Among 10 crystals that contain antimony, a crystal with a band gap of 0.75 eV within 0.05 eV is sought. The band gap is obtained for one candidate after another from revTPSS calculations in VASP. Structural relaxation was carried out in advance with PBE, not with the method used for the values reported here. For all candidates, the mean atomic mass is available in advance, as given in the following table.

| candidate | structure | mean atomic mass (u) |
|---|---|---|
| GaInSbAs | R3m | 95.31 |
| GaInSbP | R3m | 84.32 |
| Al3SbP2 | Cc | 44.11 |
| Al7Sb3As4 | R3m | 60.99 |
| Mg4AuBi2Sb3 | Pm | 107.74 |
| AlGa2Sb2As | Imm2 | 80.81 |
| AlGaSbAs | R3m | 73.35 |
| GaInSbN | R3m | 80.08 |
| AlGaIn3Sb4As | Cm | 100.31 |
| TaSbO5 | I4mm | 54.67 |

Earlier results for crystals that contain antimony show that those with a higher mean atomic mass mostly have a smaller band gap. This guides the choice of the next candidate. The initial candidate is TaSbO5, which gives 1.90 eV. Since the result exceeds the target, the next candidate should have a higher mean atomic mass. This is GaInSbAs (95.31 u), which gives 0.00 eV. Using a linear estimate from the last two results, the target corresponds to a mean atomic mass of about 79.27 u. GaInSbN is closest with 80.08 u, and its calculation yields 0.00 eV. To raise the result, the next crystal has a lower mean atomic mass: Al7Sb3As4, at 60.99 u. Its calculation gives 0.75 eV. This crystal meets the target of 0.75 eV within the tolerance and is the one sought.